Finding the pressure at which In5CuAgSn (P4mm) reaches a set volume per atom

For In5CuAgSn (P4mm) I look for the pressure that brings the volume per atom to 23.164 Å³, give or take 0.040 Å³, using SevenNet-0 in SevenNet. The settings available to me are 0, 0.5, 1 and 1.5 GPa, and no others.

At 0.5 GPa the first run gives 23.418 Å³. The last result is too high, and pressure lowers the volume per atom. I therefore chose 1 GPa as the next setting. Result: 23.183 Å³. The result matches the target of 23.164 Å³ closely enough, so I end the search.